### Finding the strain along [010] under uniaxial stress at which LiLa2RuO6 (P2_1/c) reaches a target uniaxial stress

Target: a uniaxial stress of -1.04 GPa (tolerance 0.10 GPa) for LiLa2RuO6 (P2_1/c), to be reached by adjusting the strain along [010] under uniaxial stress. Method MACE-MPA-0, code MACE. The available settings are -1.5, -0.75, +0.75 and +1.5 %, and runs at any other setting are not possible.

A first calculation at -0.75 % yields -0.46 GPa.

The search moves to -1.5 %, because the value is too high and more stretching needs more tensile stress. At -1.5 % the result is -0.98 GPa.

This is within the tolerance, and the search ends after two runs.